Calculations with GPAW, using PBE, are employed to determine the pressure at which the mean nearest-neighbour distance of NbRu3O8 (Cmmm) equals 1.9530 Å to within 0.0006 Å. Calculations are, however, available only at 0, 2, 4 and 6 GPa, so the answer must be drawn from these settings alone.

We begin at 0 GPa, which gives 1.9652 Å.

Because pressure usually brings the atoms closer together, a value that is too high indicates which side of the range to explore. The next run, at 4 GPa, yields 1.9566 Å.

A linear estimate from the last two points places the target near 5.7 GPa, so the next run is at 6 GPa, the closest setting available. It gives 1.9526 Å.

With the target met to within the tolerance, nothing further is required.